Finding a wanted band gap among crystals of space group P1

Which of 11 crystals of space group P1 has a band gap of 3.039 eV, within 0.200 eV? I calculate the band gap with GLLB-SC in GPAW 26.7.0, one candidate at a time. Before these calculations, I relaxed the crystal structures with r2SCAN.

I do not need to calculate the mean atomic mass. It is known for all candidates and listed here.

```json
[
  {"candidate": "Zr3HfO8", "mean atomic mass (u)": 48},
  {"candidate": "Zn2CdHg2PbS6", "mean atomic mass (u)": 87},
  {"candidate": "Zn3CdHg2S6", "mean atomic mass (u)": 75},
  {"candidate": "CdHg5S6", "mean atomic mass (u)": 109},
  {"candidate": "Ba4SnPb3S8", "mean atomic mass (u)": 97},
  {"candidate": "MgZn3Si2Ge2N8", "mean atomic mass (u)": 33},
  {"candidate": "Ba4Sn3PbS8", "mean atomic mass (u)": 86},
  {"candidate": "CdHg5Te6", "mean atomic mass (u)": 157},
  {"candidate": "Si11GeN16", "mean atomic mass (u)": 22},
  {"candidate": "GeO2", "mean atomic mass (u)": 35},
  {"candidate": "Zn4SiGeSn2N8", "mean atomic mass (u)": 44}
]
```

Earlier results on crystals of space group P1 link a higher mean atomic mass to a smaller band gap in most cases, and I rely on that when picking candidates.

I begin the search with Si11GeN16 and obtain a band gap of 6.859 eV.

Too high, so the next candidate should have a higher mean atomic mass. I pick Ba4Sn3PbS8, with 86 u, which gives 2.921 eV.

This candidate is the one I wanted, found after two runs.